Finding a crystal with a given minimum direct gap among crystals of space group P2_1/c that contain fluorine

We search 10 crystals of space group P2_1/c that contain fluorine for one with a minimum direct gap of 2.532 eV, within 0.200 eV, computing candidates one by one with PBEsol in VASP 6.6.1.

Each candidate's mean atomic mass is known beforehand and given below.

<table>
<tr><th>candidate</th><th>mean atomic mass (u)</th></tr>
<tr><td>CoNiF4</td><td>32.27</td></tr>
<tr><td>Na3ScF6</td><td>22.79</td></tr>
<tr><td>ZrNF</td><td>41.41</td></tr>
<tr><td>Na3YF6</td><td>27.19</td></tr>
<tr><td>LiAgF4</td><td>31.80</td></tr>
<tr><td>RbSeCF3</td><td>38.91</td></tr>
<tr><td>Na3InF6</td><td>29.78</td></tr>
<tr><td>ScOF</td><td>26.65</td></tr>
<tr><td>RbCOF3</td><td>28.41</td></tr>
<tr><td>Na3LuF6</td><td>35.79</td></tr>
</table>

Earlier results for crystals of space group P2_1/c that contain fluorine show that those with a higher mean atomic mass mostly have a smaller minimum direct gap. This guides the choice of candidates.

A first run on Na3InF6 yields 5.247 eV. The value lies above the target. Next is Na3LuF6, whose mean atomic mass of 35.79 u is higher, and it gives 5.504 eV. Against expectation, Na3LuF6 took the value away from the target. Clearly more than mean atomic mass matters here, and the search goes on. With the result too high, we turn to ZrNF, which has a higher mean atomic mass (41.41 u). Result: 2.538 eV. With this result, the crystal that was looked for is found after three runs.